For GaSe (P-6m2), we search for the number of layers that brings the band gap to 1.54 eV, within 0.05 eV. Each run uses MS2 in GPAW. PBE+D3(BJ) provides the relaxed crystal structures that these calculations start from. The available runs use 1, 2, 3 and 4 layers, and nothing lies in between.

The first run, at 2 layers, gives 1.94 eV.

The result lies above the target, and one run leaves the direction open. We therefore calculate at 1 layer and find 2.49 eV.

This moves away from the target. We therefore turn to the other side and try 3 layers, which yields 1.69 eV.

We continue in the same direction to 4 layers, since the last step did not go far enough. The result is 1.55 eV.

This meets the target of 1.54 eV within the tolerance, after four runs in total.